**Adjusting strain along [100] under uniaxial stress to obtain a given transverse strain for Ge2SiN4 (I-42d)**

This section determines the strain along [100] under uniaxial stress at which Ge2SiN4 (I-42d) attains a transverse strain of −1.1 %, within 0.1 %, using PBE calculations carried out in VASP. Calculations are available at -3, -1.5, +1.5 and +3 % and at no other settings.

We begin at −3 %, where the calculation yields 1.0 %. It is known that a crystal that is stretched in one direction usually shrinks across it. Given a value that is too high, the search turns to +1.5 %, where the result is −0.5 %. Drawing a straight line through the two latest points, one expects the target at roughly +3.3 %. At +3 %, the nearest setting available, the calculation gives −1.1 %. With this result inside the tolerance, the search stops here, having taken three runs.